Using PBEsol in SIESTA, we calculate the effective electron mass of 9 crystals that contain niobium one after the other until one reaches 0.54 mₑ within 0.06 mₑ. All structures enter these calculations after a prior relaxation with HSE06.

For each candidate, the band gap is already known from previous calculations. The table collects these values.

```
candidate    structure  band gap (eV)
BaSrScNbO6          R3          2.836
KNbO3              R3m          2.323
Nb4Co4SiGe3      P-43m          1.010
NbTlO4            P2/c          2.173
NbBiO4          I4_1/a          2.872
ScNbO4          I4_1/a          3.359
K2TaNbO6           R3m          2.086
Nb4Co4Si3Ge      P-43m          0.816
LuNbO4          I4_1/a          3.744
```

Within crystals that contain niobium, a crystal with a larger band gap mostly also has a larger effective electron mass, according to earlier results. The choice of the next candidate rests on this.

We take KNbO3 first and obtain an effective electron mass of 0.80 mₑ. Too high a value calls for a smaller band gap. With 2.086 eV, K2TaNbO6 fits, and its calculation yields 0.54 mₑ. This is the crystal the search looks for, and the search ends after two runs.